The search covers 17 crystals of three elements. Goal: a maximum zone-centre phonon frequency without LO shift of 471.2 cm⁻¹, within 20.0 cm⁻¹. Each candidate is run separately with PET-OMat-S in UPET. Earlier calculations give the mean nearest-neighbour distance of each candidate:

<table>
<tr><th>candidate</th><th>structure</th><th>mean nearest-neighbour distance (Å)</th></tr>
<tr><td>Al9Ni2Pt</td><td>P4/mmm</td><td>2.700</td></tr>
<tr><td>In3CoCu</td><td>P3m1</td><td>2.650</td></tr>
<tr><td>Co10NiAg</td><td>P3m1</td><td>2.457</td></tr>
<tr><td>Si9Ge2Sn3</td><td>R3m</td><td>2.454</td></tr>
<tr><td>Nb2Al3Pt</td><td>P6_3/mmc</td><td>2.633</td></tr>
<tr><td>Ga3AlAs4</td><td>P-4m2</td><td>2.488</td></tr>
<tr><td>Si3GeC2</td><td>C222_1</td><td>2.004</td></tr>
<tr><td>CoPtW6</td><td>Pm-3</td><td>2.540</td></tr>
<tr><td>CuAuP</td><td>P4/nmm</td><td>2.375</td></tr>
<tr><td>TaCrN2</td><td>R-3m</td><td>2.106</td></tr>
<tr><td>TiMo2N3</td><td>P-6m2</td><td>2.161</td></tr>
<tr><td>Na6AsN</td><td>P-6m2</td><td>2.679</td></tr>
<tr><td>MnNi5Ir6</td><td>P4/mmm</td><td>2.592</td></tr>
<tr><td>Fe2Co3Ni3</td><td>P-4m2</td><td>2.480</td></tr>
<tr><td>Ge2SnN4</td><td>R3m</td><td>2.002</td></tr>
<tr><td>Zr3Hf2N5</td><td>I4/mmm</td><td>2.265</td></tr>
<tr><td>GaIn2P3</td><td>Imm2</td><td>2.451</td></tr>
</table>

Among crystals of three elements, those with a larger mean nearest-neighbour distance mostly have a lower maximum zone-centre phonon frequency without LO shift, according to earlier results. The choice follows that.

A first run on Ge2SnN4 returns a maximum zone-centre phonon frequency without LO shift of 808.4 cm⁻¹.

The last result is above the target, so the search moves to a larger mean nearest-neighbour distance. Si9Ge2Sn3, with 2.454 Å, gives 484.6 cm⁻¹.

This is the crystal that was looked for.